### Controlling the c-axis lattice thermal conductivity at 300 K of MgCO3 (R-3c) by biaxial strain in the (10-10) plane

The question is at which biaxial strain in the (10-10) plane the c-axis lattice thermal conductivity at 300 K of MgCO3 (R-3c) reaches 16.5 W/(m K), within 0.2 W/(m K). Calculations with PBEsol in VASP 6.6.1 answer it. Calculations are available only at -0.8, 0, +0.8 and +1.6 %, so the answer must be chosen from these settings.

The search begins at 0 % with a value of 15.9 W/(m K).

The value is too low so far, and the direction of change is not yet known, so +1.6 % is tried next. The result is 12.8 W/(m K).

Because the value moved the wrong way, the direction is reversed and −0.8 % is tried, giving 16.9 W/(m K).

With 16.5 W/(m K) lying between the results for the adjacent settings −0.8 % and 0 %, and neither result within the tolerance, no setting qualifies. The result for −0.8 %, 16.9 W/(m K), is the closest. Linear interpolation suggests about −0.48 % as the setting that would reach the target.